For CdI2 (CdI2 type), we look for the number of layers that gives a band gap of 2.219 eV within 0.003 eV, using rev-vdW-DF2 calculations in Quantum ESPRESSO. The setup permits runs at 1, 2, 3 and 4 layers. No intermediate or further settings enter the calculation.

At 2 layers, the first calculation yields 2.244 eV. The result exceeds the target. We test 4 layers to learn which way the value moves and get 2.219 eV. This is close enough to the target of 2.219 eV, and the protocol ends after two runs.